### Search over biaxial strain in the (111) plane for a target volume per atom in CuBr (zinc blende)

Calculations with GFN1-xTB in tblite were run to find the biaxial strain in the (111) plane that brings the volume per atom of CuBr (zinc blende) to 24.512 Å³, within 0.030 Å³. Runs are restricted to -1, 0, +1 and +2 %, and no intermediate settings can be computed.

At -1 %, the first run gives 24.277 Å³. So far the value is too low. Since stretching a crystal usually gives it more volume, the next setting lies on the side that corrects this, and +1 % gives 24.731 Å³. Drawing a straight line through the last two results puts the target near 0.0 %, so the next run is at 0 %. It gives 24.502 Å³. The target of 24.512 Å³ is met within the tolerance, and no further runs are needed.